The aim is a crystal with a minimum direct gap of 0.7 eV, within 0.1 eV, chosen from 13 films that contain aluminium. Candidates are calculated one by one with PBEsol in Quantum ESPRESSO. Earlier calculations give me the mean nearest-neighbour distance for each candidate, as follows.

```
candidate,crystal structure,film,mean nearest-neighbour distance (Å)
AlGa2In2P5(010),Imm2,4.0 Å,2.34
Sc3Al2N5(100),C2/m,17.6 Å,2.05
Al4C3(11-20),R-3m,5.0 Å,1.95
AlGaInN3(010),Cm,9.7 Å,1.91
ScAlGaN3(010),Imm2,6.5 Å,2.07
TaAlO4(010),Pbcn,5.6 Å,1.80
AlInP2(11-20),R3m,8.0 Å,2.39
AlIn2As3(11-20),P3m1,6.3 Å,2.54
Al2GaP3(010),–,"12 Å, P at the surface",2.34
Sc2AlN3(10-10),P-3m1,10.7 Å,2.02
AlInO3(100),C2/m,6.3 Å,1.85
Li2AlGaO4(010),C2/m,5.7 Å,1.87
CaAl2O4(010),P2_1/m,3.8 Å,1.92
```

Among films that contain aluminium, a larger mean nearest-neighbour distance has mostly gone with a smaller minimum direct gap in earlier results, so I let that steer the search.

For AlGaInN3(010), the first candidate, I find 1.3 eV.

Since the value lies above the target, I choose a crystal with a larger mean nearest-neighbour distance. This is Sc2AlN3(10-10) (2.02 Å), which gives 1.0 eV.

A straight line through the last two results puts the target at a mean nearest-neighbour distance of about 2.13 Å. Of the crystals left, ScAlGaN3(010) comes nearest, at 2.07 Å, and it gives 1.9 eV.

The result for ScAlGaN3(010) moved away from the target, against the rule of thumb, so the mean nearest-neighbour distance is not all that matters. I carry on with the search. Since the value lies above the target, I choose a crystal with a larger mean nearest-neighbour distance. This is Al2GaP3(010) (2.34 Å), which gives 1.7 eV.

That is too high, so I turn to a crystal with a larger mean nearest-neighbour distance: AlIn2As3(11-20), at 2.54 Å. It gives 0.7 eV.

This is close enough to the target of 0.7 eV, so I stop here with this crystal after five runs.